# The effective hole mass of crystals of four elements: a search for a given value

To identify which of 11 crystals of four elements reaches an effective hole mass of 3.840 mₑ within 0.200 mₑ, the effective hole mass is calculated candidate by candidate with r2SCAN+rVV10 as implemented in the unnamed code. The calculations were carried out on structures that had already been relaxed with rVV10. As a starting point, the band gap of each candidate, as determined in earlier calculations, is shown below.

```
candidate     structure  band gap (eV)
VCuH4O4             P-1          0.735
GeBi2Te2S2          R3m          0.635
Pt2Sn2Se5S3          Pm          0.605
GeSnBi4Te8         C2/m          0.635
Pb4Te2SeS            Pm          0.782
Sn4Te2SeS            Pm          0.737
VFeP2S6              C2          0.992
Ge6Sn2Te3Se5         Pm          0.699
LiCoH4O4            P-1          1.953
Ge4Te2SeS            Pm          0.865
Ge3SnSe2S2           Pm          1.254
```

In earlier results for crystals of four elements, crystals with a larger band gap were mostly found to have a larger effective hole mass, and this was taken into account in choosing the next candidate.

The first candidate is GeBi2Te2S2, for which an effective hole mass of 1.406 mₑ is obtained.

This result is too low, so a crystal with a larger band gap is taken next: VFeP2S6, with a band gap of 0.992 eV. It gives 3.932 mₑ.

This crystal meets the target within the tolerance and is thus the one being looked for.